### Formation energy among crystals that contain tantalum

Goal: among 11 crystals that contain tantalum, find one with a formation energy of -2.71 eV/atom, within 0.10 eV/atom. Formation energy is calculated one candidate at a time with PBE in VASP 6.6.1.

Earlier calculations supply mean nearest-neighbour distance for all candidates, listed below.

```
candidate,mean nearest-neighbour distance (Å)
ScTaMo2 (P2/m),2.77
LaZrTaO6 (P312),2.07
YTaSi2O8 (I-4),1.75
ZrTaNbN3 (Cm),2.20
Ta2NbVSi2 (P3m1),2.52
Na2TaNbP4 (C2/m),2.63
Ba3Ta2CdO9 (P-3m1),2.20
TaMo (CsCl type),2.80
Ti3TaN4 (P-3m1),2.16
TaInO4 (Cmcm),1.91
TaNbB2O8 (I-4m2),1.58
```

Guide for the selection: in earlier results for crystals that contain tantalum, mean nearest-neighbour distances and formation energies mostly rise together.

Run 1, LaZrTaO6: -3.30 eV/atom. This lies below the target. A crystal with a larger mean nearest-neighbour distance is tried next: Ba3Ta2CdO9, at 2.20 Å. The result is -2.76 eV/atom. Target met. This crystal ends the search after two runs.